**The in-plane stress of MgTe (wurtzite) as a function of biaxial strain in the (0001) plane**

Calculations with MACE-MPA-0+D3(BJ) in MACE are used to answer one question: at which biaxial strain in the (0001) plane does MgTe (wurtzite) reach an in-plane stress of 0.991 GPa, within 0.100 GPa? The choice is restricted. Runs are possible at -1.5, -0.75, +0.75 and +1.5 %, and not at values in between.

Our first run is at +0.75 %. It yields 0.518 GPa. Here the result is too low. Since more stretching needs more tensile stress, we can tell where to look rather than guess. The next run uses +1.5 %, and it yields 0.993 GPa. This meets the target of 0.991 GPa within the tolerance. The search took two runs.